## Finding the share of N replaced by C at which Zr7HfN8 (C2/m) reaches a given formation energy

Calculations with PBEsol in Quantum ESPRESSO are used to find the share of N replaced by C that brings the formation energy of Zr7HfN8 (C2/m) to -0.9322 eV/atom, within 0.0500 eV/atom. Calculations are available only at the following settings: 0, 37.5, 62.5, 75 and 100 %.

The first run, at 62.5 %, gives -1.3761 eV/atom. Since the value is too low and its trend unknown, a second run is made at 75 %. It yields -1.2429 eV/atom. Still short of the target, the next run goes further, to 100 %, and yields -0.9456 eV/atom. This is within the tolerance, which ends the search after three runs.